# Tuning the film height of GeBi2Te4 (single layer) by biaxial strain in its plane

Calculations with PET-OMAD-S in UPET 0.3.1 are used to find the biaxial strain in its plane at which the film height of GeBi2Te4 (single layer) comes to 10.6 Å, to within 0.1 Å. Calculations are available only at 0, +1.5, +3 and +6 %.

The search begins at +1.5 %, where the result is 10.9 Å.
The value lies above the target, but with only one point the direction in which to proceed is undetermined. A run at 0 % gives 11.1 Å.
A straight line through the last two runs reaches the target at about +3.8 %. The nearest available setting lies at +3 %, where the result is 10.7 Å.
This is within the tolerance of the target, and the search ends here.